Screening crystals of three elements for a target band gap

The search covers 13 crystals of three elements for a band gap of 3.3 eV ± 0.1 eV. Each candidate is calculated separately with B3LYP in VASP. All structures had been relaxed with PBE before these calculations. Candidates and their mean atomic mass, known beforehand:

| candidate | structure | mean atomic mass (u) |
|---|---|---|
| ScNbO4 | P-4m2 | 33.64 |
| SrTiO3 | I4/mcm | 36.70 |
| Tl3PBr6 | Fm-3m | 112.35 |
| Ge2N2O | Cmc2_1 | 37.85 |
| LiAsO3 | R-3 | 25.97 |
| KTaO3 | cubic perovskite | 53.61 |
| ZrTiO4 | P4/nbm | 33.85 |
| Hf3SiO8 | P2/m | 57.63 |
| BaAu2O4 | I4_1/a | 85.04 |
| CeTeO | half-Heusler | 94.57 |
| ZnHgS2 | P3m1 | 82.52 |
| Hf2N2O | Cmc2_1 | 80.20 |
| SrTiO3 | Amm2 | 36.70 |

In earlier results for crystals of three elements, the mean atomic mass and the band gap mostly move in opposite directions. A candidate with a higher mean atomic mass is therefore expected to have a smaller band gap.

First run: Ge2N2O, giving 4.4 eV. Hf3SiO8 follows, chosen for its higher mean atomic mass of 57.63 u. Result: 4.9 eV. Hf3SiO8 does not follow the rule of thumb. Its result moved away from the target, so mean atomic mass alone does not decide. CeTeO follows, chosen for its higher mean atomic mass of 94.57 u. Result: 1.8 eV. Linear estimate: mean atomic mass near 76.70 u. The nearest remaining candidate, Hf2N2O at 80.20 u, gives 4.8 eV. The last two results, joined by a straight line, point to a mean atomic mass of about 87.38 u. Next is BaAu2O4 (85.04 u): 3.3 eV. The target is met within the tolerance, and this crystal ends the search.